The biaxial strain in the (100) plane at which BaSn2PbO6 (Amm2) reaches a target density

For BaSn2PbO6 (Amm2), we search for the biaxial strain in the (100) plane at which the density equals 7.92 g/cm³ within 0.02 g/cm³. All runs use PET-OMat-S in UPET. Only -4.5, -3, -1.5 and 0 % are available as settings for the runs.

We begin with −4.5 %. The result is 8.23 g/cm³.

The current result is too high. We use the fact that stretching a crystal usually lowers its density and choose −1.5 % as the next setting. This run gives 7.91 g/cm³. We accept this result, since it falls within the tolerance around the target 7.92 g/cm³. The search ends after two runs.